At which thickness of a film with (001) faces does LaSb (rock salt) have a mean nearest-neighbour distance of 3.225 Å, to within 0.001 Å? Calculations with PBE in VASP are used to answer this. Runs are possible only at the following settings: 9.8, 13.1, 16.4 and 19.6 Å.

A first run at 19.6 Å comes out at 3.241 Å. Starting from an end setting gave a result that is too high. The search therefore proceeds in the one direction left open, to 16.4 Å, where the result is 3.235 Å.

The last change moved toward the target without reaching it, and 9.8 Å, further on, gives 3.225 Å. That is close enough to 3.225 Å, and the search stops after three runs.